For 12 crystals that contain zinc, the question is which one has a minimum direct gap of 1.34 eV, give or take 0.10 eV. The minimum direct gap of each candidate is calculated in turn with r2SCAN in GPAW 26.7.0.

From earlier calculations, the candidates have the following values of the mean nearest-neighbour distance.

| candidate | mean nearest-neighbour distance (Å) |
|---|---|
| Zn3SeS2 (I-4m2) | 2.3534 |
| ZnF2 (rutile) | 2.0160 |
| CaZnF4 (I4_1/a) | 1.9921 |
| Mg2ZnN2 (P-3m1) | 2.1189 |
| ZnCu2SnSe3S (P1) | 2.3672 |
| Sc3Zn2InO8 (R-3m) | 2.0483 |
| ZnS (wurtzite) | 2.3285 |
| CaZn2O3 (P3m1) | 1.9962 |
| ZnAlSbSe (R3m) | 2.5121 |
| ZnGeO3 (R-3) | 1.8982 |
| Mg2ZnHgTe3S (Pmm2) | 2.5948 |
| ZnCd2HgS4 (P3m1) | 2.4662 |

Within crystals that contain zinc, earlier results point to a smaller minimum direct gap for those with a larger mean nearest-neighbour distance, in most cases. This serves as a guide in the search.

First in line is ZnCu2SnSe3S, with a minimum direct gap of 0.20 eV. That is too low, so a crystal with a smaller mean nearest-neighbour distance comes next: Mg2ZnN2, with 2.1189 Å. It gives 1.36 eV. This crystal is the one that was looked for, found after two runs.